The search determines the pressure at which the volume per atom of ZrTi3O8 (P2) reaches 10.395 Å³ to within 0.060 Å³, using PBEsol calculations in VASP. Values exist only at 0, 5, 10 and 15 GPa, with no intermediate settings.

A first calculation at 0 GPa yields 10.691 Å³. It is known that pressure lowers the volume per atom. As the value obtained so far is too high, 10 GPa is chosen next and yields 10.074 Å³. A straight line through the last two runs reaches the target at about 4.8 GPa, and the nearest available setting, 5 GPa, gives 10.422 Å³. This is within the tolerance of the target, and the search ends.